Search for a target maximum atomic spin moment among crystals of two elements

Aim: find which of 12 crystals of two elements reaches a maximum atomic spin moment of 2.8 μB, give or take 0.1 μB. Method PBEsol, program Elk 10.4.9, one crystal at a time. I did not relax the structures with the method used for these numbers. They were relaxed with PBE first. The density of states near the Fermi level of every candidate is known from earlier calculations. I list them here.

```
candidate    structure  DOS within 0.2 eV of the Fermi level (states/eV per atom)
TiAl           WC type                                                       1.30
TiSi2         fluorite                                                       1.14
MnRh         CsCl type                                                       0.81
AlNi3       Cu3Au type                                                       0.90
CoSi         CsCl type                                                       0.88
TmN          rock salt                                                       4.07
TiS        zinc blende                                                       1.38
MnZn3       Cu3Au type                                                       0.58
CrH2          fluorite                                                       0.63
MnNi         CsCl type                                                       0.77
FeCu2         fluorite                                                       0.89
MnPt3       Cu3Au type                                                       0.84
```

In earlier results for crystals of two elements, densities of states near the Fermi level and maximum atomic spin moments mostly move in opposite directions, a higher density of states near the Fermi level with a smaller maximum atomic spin moment. That guides which candidate I try.

The first crystal I calculate is TmN, with a maximum atomic spin moment of 1.7 μB. Too low. I switch to a lower density of states near the Fermi level, choosing TiS at 1.38 states/eV per atom: 0.5 μB. The result for TiS moved away from the target, against the rule of thumb, so density of states near the Fermi level is not all that counts. I carry on. Since the value is too low, I pick MnZn3, whose density of states near the Fermi level is lower at 0.58 states/eV per atom. Result: 2.9 μB. This crystal meets the target of 2.8 μB, and the search is over.